Which of the crystals of space group Cmmm has the shear modulus we want

The question is which of 11 crystals of space group Cmmm reaches a shear modulus of 24.18 GPa, give or take 4.00 GPa. Each candidate gets its own PET-MAD-S 1.6 calculation in UPET 0.3.1. From earlier calculations we already know the mean nearest-neighbour distance for every candidate. The table lists them.

```json
[
  {"candidate": "Li2YTe2F", "mean nearest-neighbour distance (Å)": 2.6122},
  {"candidate": "ZnPb3Te4", "mean nearest-neighbour distance (Å)": 3.0988},
  {"candidate": "In2Ag9Au", "mean nearest-neighbour distance (Å)": 2.9250},
  {"candidate": "V5Si", "mean nearest-neighbour distance (Å)": 2.5474},
  {"candidate": "ReMoO6", "mean nearest-neighbour distance (Å)": 1.8706},
  {"candidate": "HfTa2NbN4", "mean nearest-neighbour distance (Å)": 2.2079},
  {"candidate": "V5Al", "mean nearest-neighbour distance (Å)": 2.5403},
  {"candidate": "Sc2InF9", "mean nearest-neighbour distance (Å)": 2.0190},
  {"candidate": "RuWO4", "mean nearest-neighbour distance (Å)": 1.9561},
  {"candidate": "TaWO4", "mean nearest-neighbour distance (Å)": 1.9877},
  {"candidate": "TaNb3C4", "mean nearest-neighbour distance (Å)": 2.2339}
]
```

In crystals of space group Cmmm, the trend from earlier results is that the shear modulus is mostly lower where the mean nearest-neighbour distance is larger. We'll let that guide the choice.

The first candidate is V5Si, which gives 64.57 GPa. Since the result is above the target, we pick In2Ag9Au with its larger mean nearest-neighbour distance of 2.9250 Å. That gives 24.85 GPa. That matches the target of 24.18 GPa within the tolerance, so this crystal is the one we wanted.